## Tuning the pressure to reach a chosen band gap for Al4Te2SeS (P3m1)

Using LDA in GPAW 26.7.0, we searched for the pressure at which the band gap of Al4Te2SeS (P3m1) equalled 0.519 eV within 0.010 eV. Only 0, 0.5, 1 and 2 GPa were open to calculation, so the answer had to be chosen from among these values.

The search started with a run at 0.5 GPa, which gave 0.673 eV. Too high, but one run alone did not reveal which way to move. A run at 2 GPa followed and gave 0.520 eV. This fell within the tolerance, so the search was complete after two runs.